Take HfPtS4 (P2/m). We change its biaxial strain in the (100) plane until the volume per atom is 19.978 Å³, within 0.020 Å³. The calculations are PBE+D3(BJ), done in GPAW. There are runs at -0.75, 0, +0.75 and +1.5 %. Those are the only settings we can use.

The first run is at 0 %. It gives 19.809 Å³. The value came out too low. What we know is that stretching a crystal usually gives it more volume. So +1.5 % is the sensible next step. It gives 20.134 Å³. Draw a straight line through the last two runs. It hits the target at about +0.78 %. The nearest setting we can use is +0.75 %, and it gives 19.976 Å³. That is close enough to the target. The search took three runs.

The table below lists every run described so far. They appear in the order in which they were done.

| strain (%) | volume per atom (Å³) |
|---|---|
| 0 | 19.809 |
| 1.5 | 20.134 |
| 0.75 | 19.976 |